Of 11 crystals with the rock-salt structure, we looked for one with a bulk modulus of 88.5 GPa to within 5.0 GPa, calculating the bulk modulus with PET-OMat-S in UPET for one candidate at a time.

Each candidate's volume per atom, taken from earlier calculations, is given in the table.

```
candidate,volume per atom (Å³)
NaH,14.09
TbBi,32.09
ScP,18.83
SnSe,27.77
NbP,16.50
YN,14.74
TaAs,18.32
LaAs,29.73
HfC,12.52
FeSe,17.29
YTe,29.32
```

We relied on a trend seen earlier for crystals with the rock-salt structure, where those with a larger volume per atom mostly had a lower bulk modulus.

For the first candidate, SnSe, the bulk modulus came out as 46.4 GPa. Since the result was too low, we chose ScP, with a smaller volume per atom of 18.83 Å³. It gave 91.2 GPa. This was the crystal being looked for, and the search ended there.